Worked example: the biaxial strain in the plane normal to [001] at which W (bcc) reaches a given pressure

The task is to find the biaxial strain in the plane normal to [001] at which W (bcc) has a pressure of 9.9 GPa, within 0.8 GPa. Each trial is a PBEsol calculation in the unnamed code. We are restricted to the settings -3, -2.5, -2, -1.5, -1, -0.5, +0.5, +1, +1.5, +2 and +3 %, since runs are possible at these and at no others.

The first run, at −0.5 %, gives 2.0 GPa. As the current value is too low and stretching a crystal lowers the pressure in it, the search moves to −1.5 %. This gives 6.1 GPa.

The straight line through the last pair of points crosses the target at about −2.43 %, so the next run is at −2.5 %, the nearest setting. It yields 10.4 GPa. This is within the tolerance, so the search stops here.

All of the calculations discussed so far are summarised below, in the order in which they were made.

| strain (%) | pressure (GPa) |
|---|---|
| −0.5 | 2.0 |
| −1.5 | 6.1 |
| −2.5 | 10.4 |